## Choice of pressure for a target density of states near the Fermi level in Mg4CuAs3 (P-6m2)

For Mg4CuAs3 (P-6m2), the density of states near the Fermi level is to be brought to 0.27 states/eV per atom, within 0.01 states/eV per atom, by choice of pressure. Each run is a calculation with PBE in GPAW. The structures used here are those relaxed with PBEsol. Runs can be carried out at 0, 2, 4 and 6 GPa and at no other setting.

Starting at 0 GPa gives 0.16 states/eV per atom. The first run lies at a limit of the range, and its result is too low. Only one direction is left. The run at 2 GPa gives 0.18 states/eV per atom.

The value moved toward the target but did not reach it. Going further, to 6 GPa, gives 0.27 states/eV per atom. The deviation from the target 0.27 states/eV per atom is within the tolerance. The search ends here.